The question for Sr2CuBr2O2 (I4/mmm) is at which biaxial strain in the (100) plane its volume per atom reaches 19.79 Å³, within 0.06 Å³. We are answering it with PBE+D3(BJ) calculations in GPAW. Only -2.4, -1.2, 0, +1.2 and +2.4 % are open to us as settings for the runs.

First up is the run at +2.4 %, which gives 20.13 Å³. So far the result is too high. Since stretching a crystal usually gives it more volume, we moved to 0 % next, and that gave 19.47 Å³.

A linear estimate from the last two runs points to about +1.2 %. The nearest available setting is +1.2 %, and it gives 19.79 Å³. This meets the target of 19.79 Å³ within the tolerance, and the search is finished.